Among 12 crystals that contain titanium, I searched for one whose band gap is 3.964 eV to within 0.100 eV. Each candidate was calculated separately with MS2 in GPAW. Before these calculations, I relaxed all structures with PBEsol.

I list the candidates with their mean atomic mass, which was available before the search.

| candidate | mean atomic mass (u) |
|---|---|
| TiPdSi2 (Pmc2_1) | 52.6 |
| K2TiCl6 (Fm-3m) | 37.6 |
| TiO2 (P6_222) | 26.6 |
| TiPbSO2 (P4mm) | 63.8 |
| Zr2HfTiS8 (C222) | 55.4 |
| Ba2TiSnO6 (P4/mmm) | 53.7 |
| TiCo6SiGe5 (P6mm) | 61.0 |
| TiNiGe (half-Heusler) | 59.7 |
| TiO2 (P4_2/mnm) | 26.6 |
| TiNbRu2 (Heusler) | 85.7 |
| TiGeO3 (cubic perovskite) | 33.7 |
| Ca2TiSnO6 (P4/mmm) | 34.3 |

Earlier results for crystals that contain titanium show that those with a higher mean atomic mass mostly have a smaller band gap. I use this to guide the choice.

I began with TiPbSO2, whose band gap I calculated as 1.084 eV. Since the value falls short of the target, I took TiO2 (P6_222), whose mean atomic mass is lower at 26.6 u. The result was 3.897 eV. This is the crystal the search was meant to find, and no further candidates need checking.